The target is a work function of 5.00 eV, within 0.05 eV. There are 8 films that contain sulfur to choose from. Candidates are calculated one by one, using PBEsol in CP2K.

The table below shows the mean nearest-neighbour distance for each candidate. These values come from earlier calculations.

```
candidate       crystal structure                    film  mean nearest-neighbour distance (Å)
NiCuTeS(10-10)                  –   7 Å, S at the surface                                 2.49
Rh2S3(0001)                  R-3c                   5.3 Å                                 2.22
TlCu2S2(101)               I4/mmm                   7.1 Å                                 2.42
KPtS6I(11-20)                P312                   9.2 Å                                 2.37
PbS(110)                rock salt                   6.4 Å                                 2.90
SnPbTeS(100)                 Pmmn                   6.5 Å                                 2.87
YS(001)                         –  11 Å, Y at the surface                                 2.69
Cu2GeSe2S(010)               Imm2                  11.5 Å                                 2.28
```

The choice is guided by earlier results. In films that contain sulfur, the mean nearest-neighbour distance and the work function mostly move in opposite directions. A larger mean nearest-neighbour distance points to a smaller work function.

The first candidate is YS(001). Its work function comes out at 2.54 eV. The value falls short. So the search moves to a smaller mean nearest-neighbour distance. Next is Rh2S3(0001), with 2.22 Å. It yields 5.11 eV. A linear estimate from the last two results gives a mean nearest-neighbour distance of about 2.24 Å. Cu2GeSe2S(010) is nearest among those left. Its mean nearest-neighbour distance is 2.28 Å, and it gives 4.99 eV. The search ends here. This crystal is the one sought.